Here we search for the pressure that gives PdTe2 (CdI2 type) a maximum zone-centre phonon frequency without LO shift of 185.3 cm⁻¹, within 0.9 cm⁻¹. Each run is a calculation with r2SCAN in VASP 6.6.1. One practical point before we go on: calculations can be done only at 0, 2, 4, 6 and 8 GPa.

We start at 0 GPa and get 178.8 cm⁻¹. Here is what we know so far: the first run used the end of the range, and its value is too low. The remaining settings all lie on one side of it. Trying 2 GPa next, we get 183.5 cm⁻¹. That was the right direction, but we are still short of the target. Going on to 4 GPa gives 187.9 cm⁻¹. Between 2 GPa and 4 GPa there are no other settings to try, and the target of 185.3 cm⁻¹ falls between their results. Neither result is within the tolerance, though. The best we have is 2 GPa, at 183.5 cm⁻¹. A straight-line estimate puts the target at about 2.8 GPa.

To sum up, this table shows each run we made, in the same order as in the text.

| pressure (GPa) | max. phonon at Γ, no LO shift (cm⁻¹) |
|---|---|
| 0 | 178.8 |
| 2 | 183.5 |
| 4 | 187.9 |